## Finding the share of Si replaced by Ge that gives Si (diamond) a chosen Debye temperature

At which share of Si replaced by Ge does the Debye temperature of Si (diamond) reach 532 K, within 20 K? This section answers the question with PBE calculations in Quantum ESPRESSO 7.5. The runs can only be made at the following settings: 0, 25, 50, 75 and 100 %.

At 75 %, the first run gives a value of 392 K. This is too low, and a single run does not show which way to go. So a second run is made at 50 %. It gives 451 K.

The last two runs define a straight line, which crosses the target at about 16 %. At 25 %, the nearest available setting, the result is 522 K. This meets the tolerance, and the search finishes.